Which of the crystals that contain vanadium has the wanted maximum atomic spin moment

The question: which of 10 crystals that contain vanadium has a maximum atomic spin moment of 0.631 μB, within 0.030 μB? The maximum atomic spin moment is calculated with PBE in FLEUR, for one candidate at a time. The geometries come from an earlier relaxation with PBE+D3(BJ).

Earlier calculations give the density of states near the Fermi level of each candidate. They are listed below.

```
candidate  structure  DOS within 0.2 eV of the Fermi level (states/eV per atom)
VTeSe            R3m                                                      0.483
VMoSe3S         P3m1                                                      0.328
VMoS4          P-6m2                                                      0.322
VPtTe4          P2/m                                                      0.588
HfVTe4          P2/m                                                      0.491
VPtSe4          P2/m                                                      0.497
HfVS4           P2/m                                                      0.463
V2Se3S          P3m1                                                      0.416
VSnSe2S2        C2/m                                                      0.556
VSnSeS3         P3m1                                                      0.395
```

Earlier work on crystals that contain vanadium helps here. In those crystals, the maximum atomic spin moment mostly rises as the density of states near the Fermi level rises. So we pick candidates accordingly.

1. Start with HfVTe4. The calculated maximum atomic spin moment is 1.429 μB.
2. This is above the target. Next comes VMoSe3S, whose density of states near the Fermi level is lower: 0.328 states/eV per atom. It gives 0.677 μB.
3. Too high. The next candidate should have a lower density of states near the Fermi level. We take VMoS4 (0.322 states/eV per atom), which gives 0.627 μB.

This crystal meets the target of 0.631 μB. The search is complete.